Which biaxial strain in the (0001) plane yields the wanted minimum direct gap in ScInO3 (P6_3/mmc)

The goal is the biaxial strain in the (0001) plane at which ScInO3 (P6_3/mmc) has a minimum direct gap of 2.422 eV, to within 0.010 eV. Each run uses rev-vdW-DF2 in VASP. PBEsol was used for the relaxation that preceded these calculations. The available settings are -0.75, 0, +0.75 and +1.5 %. No others can be computed.

A first calculation at -0.75 % gives 2.515 eV. The result is too high, and the first run sat at the edge of the range. So only one direction is left. Running +0.75 % gives 2.316 eV. By a linear estimate, the target lies at about -0.05 %. The closest available setting is 0 %, and it gives 2.415 eV. This is within the tolerance. The search ends.